The elastic constant C13 of crystals that contain silver and the search for a target value

Among 9 crystals that contain silver, we looked for an elastic constant C13 of 56.6 GPa, within 1.0 GPa. The elastic constant C13 was computed with r2SCAN in GPAW 26.7.0 for one candidate at a time.

Earlier calculations give the formation energy of every candidate. These values are listed below.

```
candidate   structure  formation energy (eV/atom)
GaInAg2S4       I-42m                       -0.60
NaAgSe         P4/nmm                       -0.65
TlAgS2          I-42d                       -0.25
InAgS2          I-42d                       -0.59
GaAgHg2Se4      I-42m                       -0.41
AlCd2AgS4       I-42m                       -0.88
GaAgTe2         I-42d                       -0.35
GaAgSe2         I-42d                       -0.54
NbAg3Te3Se        R3m                       -0.37
```

For crystals that contain silver, earlier results show that the elastic constant C13 is mostly lower where the formation energy is higher. The search made use of this.

1. The first calculation, for NaAgSe, gives 31.9 GPa.
2. The result falls short of the target. AlCd2AgS4, with its lower formation energy of -0.88 eV/atom, gives 57.6 GPa.

The result is within the tolerance, so the search ends with this crystal after two runs.